Matching a required heat capacity at 300 K within a set of crystals that contain lutetium

Using PET-OMAD-S in UPET, the heat capacity at 300 K is calculated for one candidate after another, in order to find which of 9 crystals that contain lutetium reaches 25.4 J/(K·mol of atoms) within 0.3 J/(K·mol of atoms).

The values of mean nearest-neighbour distance from earlier calculations are collected in the following table.

\begin{tabular}{lr}
\hline
candidate & mean nearest-neighbour distance (Å) \\
\hline
Lu2YB6 (R-3m) & 2.10 \\
LuYP2O8 (I-4m2) & 1.67 \\
LuPtSi (Pnma) & 2.61 \\
LuZrRu2 (Heusler) & 2.82 \\
LuPd2Si2 (I4/mmm) & 2.50 \\
LuPd2Sn (Heusler) & 2.87 \\
Lu2Si2O7 (C2/m) & 1.74 \\
Lu3TiH8 (Pm-3m) & 2.00 \\
LuInPd2 (Heusler) & 2.87 \\
\hline
\end{tabular}

Among crystals that contain lutetium, a larger mean nearest-neighbour distance has in earlier results mostly gone with a higher heat capacity at 300 K, and the search is guided accordingly. The first crystal calculated is LuZrRu2, with a result of 24.2 J/(K·mol of atoms). As the value falls short of the target, the next candidate should have a larger mean nearest-neighbour distance. This is LuPd2Sn, at 2.87 Å, which gives 25.7 J/(K·mol of atoms). This crystal is therefore the one sought, and the search ends.